Among 9 crystals of two elements, I looked for one with a mean nearest-neighbour distance of 2.1260 Å, give or take 0.0400 Å. Each candidate was calculated separately with BLYP in VASP. Here are the candidates with their known mean atomic mass:

```
candidate,structure,mean atomic mass (u)
Al3Ni,I4/mmm,34.9
SiO2,C222_1,20.0
V4N,Pm-3m,43.6
MgO,zinc blende,20.2
AlCo,CsCl type,43.0
AlSb,wurtzite,74.4
SiO2,P6_222,20.0
Al4Ni,R-3m,33.3
BP,zinc blende,20.9
```

The earlier results for crystals of two elements point to a trend: a higher mean atomic mass mostly goes along with a larger mean nearest-neighbour distance. That's what guides the choice here.

1. The first calculation is for AlSb. It gives 2.7389 Å.
2. That's above the target. Next is V4N, whose mean atomic mass is lower at 43.6 u, and it gives 2.1519 Å.

So the answer is V4N, with 2.1519 Å (2.1260 Å wanted), found after two runs.